### Adjustment of strain along [1-100] under uniaxial stress to reach the required density of Y5Si3C (P6_3/mcm)

Target: a density of 4.485 g/cm³ for Y5Si3C (P6_3/mcm), tolerance 0.004 g/cm³. Variable: strain along [1-100] under uniaxial stress. Calculations: MACE-MPA-0 in MACE 0.3.16. Only the settings 0, +1.2, +2.4 and +3.6 % can be run.

A first calculation at 0 % returns 4.542 g/cm³. The current value is too high. Since stretching a crystal usually lowers its density, the next run uses +2.4 %. It gives 4.484 g/cm³. The result meets the target of 4.485 g/cm³ within tolerance. The search ends after two runs.